We want the biaxial strain in the (001) plane at which TaNbMo2 (Heusler) has a density of 12.173 g/cm³, within 0.020 g/cm³. The calculations for this are done with PBEsol in Quantum ESPRESSO 7.5. We can only run the calculations at the following settings: -3, -2, -1 and 0 %. Values in between are not available.

The first run, at 0 %, gives 11.885 g/cm³.

So far the value is too low. Here some physics helps: stretching a crystal usually lowers its density. Following that, we try -2 % and get 12.168 g/cm³. This result is within the tolerance, and we are done after two runs.